# ZnCu2PbSe4 (I-4): adjusting pressure to reach a given mean nearest-neighbour distance

The task in this entry is to find the pressure at which the mean nearest-neighbour distance of ZnCu2PbSe4 (I-4) comes to 2.443 Å, with a tolerance of 0.004 Å. I use HSE06 in the unnamed code. The available settings are limited to 0, 2, 4 and 6 GPa. No other settings can be run.

The run at 0 GPa comes first and gives 2.472 Å.

Because pressure usually brings the atoms closer together, a value that is too high tells me which side to search. I choose 2 GPa and obtain 2.444 Å. This meets the target of 2.443 Å within the tolerance, so no further run is needed.